Task: among 10 films with (001) faces that contain aluminium, find one whose surface energy is 0.658 J/m², within 0.020 J/m². Candidates are computed one after another. We use EAM in LAMMPS.

Each candidate's mean nearest-neighbour distance was calculated before. The values are listed here.

| candidate | crystal structure | film | mean nearest-neighbour distance (Å) |
|---|---|---|---|
| MgAl(001) | P2/m | 22.7 Å | 2.8844 |
| Al5Ni(001) | P2/m | 6.6 Å | 2.6201 |
| AlCu3(001) | Pmmn | 9.0 Å | 2.5070 |
| AlAg8(001) | I4/mmm | 8.1 Å | 2.8415 |
| AlCu(001) | C2/m | 4.3 Å | 2.4130 |
| AlCu5(001) | P2/m | 19.0 Å | 2.5476 |
| Al2Cu(001) | Immm | 12.4 Å | 2.6097 |
| Al2CuAg2(001) | Immm | 13.6 Å | 2.7196 |
| Al2CoNi(001) | P2_1 | 13.7 Å | 2.3876 |
| Al5Ag(001) | P2/m | 6.9 Å | 2.8137 |

Among films with (001) faces that contain aluminium, a larger mean nearest-neighbour distance mostly goes with a lower surface energy. Earlier results show this. We use it to pick the next candidate. The search begins with Al5Ag(001). It gives 0.976 J/m². The result lies above the target. So we move to a larger mean nearest-neighbour distance. MgAl(001), with 2.8844 Å, gives 0.645 J/m². This matches the target of 0.658 J/m². The crystal sought is found after two runs.